This section determines, by PBEsol calculations in VASP, the biaxial strain in the (10-10) plane that brings the volume per atom of Mg2Al3InO8 (R-3m) to 9.872 Å³ within 0.030 Å³. The set of permitted settings is restricted to -4.5, -3, -1.5 and 0 %.

At 0 % the calculation yields 10.338 Å³.

It is known that stretching a crystal usually gives it more volume. With the present value too high, the next run uses −3 % and gives 9.963 Å³.

The last step fell short of the target. A run further along, at −4.5 %, yields 9.790 Å³.

No available setting meets the tolerance. The target 9.872 Å³ lies between the results for −4.5 % and −3 %, which are neighbouring settings, but neither result is close enough. The closer of the two is −4.5 %, with 9.790 Å³. Linear interpolation between the two results reaches the target at about −3.8 %.

The following table lists each run described above, in the order performed.

| strain (%) | volume per atom (Å³) |
|---|---|
| 0 | 10.338 |
| −3 | 9.963 |
| −4.5 | 9.790 |